## AgBP2S6 (single layer): finding the biaxial strain in its plane that gives the wanted ionisation energy

At which biaxial strain in its plane does the ionisation energy of AgBP2S6 (single layer) come to 5.816 eV, within 0.008 eV? We run PBEsol calculations in GPAW to find out. The crystal structures come from an earlier relaxation with PBE. At present the workflow accepts just the settings -1.5, -0.75, 0, +0.75 and +1.5 %.

We begin with a run at 0 %, which gives 5.755 eV.

We are below the target, but one result cannot show the direction. A second run at +1.5 % gives 5.820 eV.

That meets the tolerance, and the search for 5.816 eV ends here.

By interpolation, the setting for exactly 5.816 eV is about +1.408 %.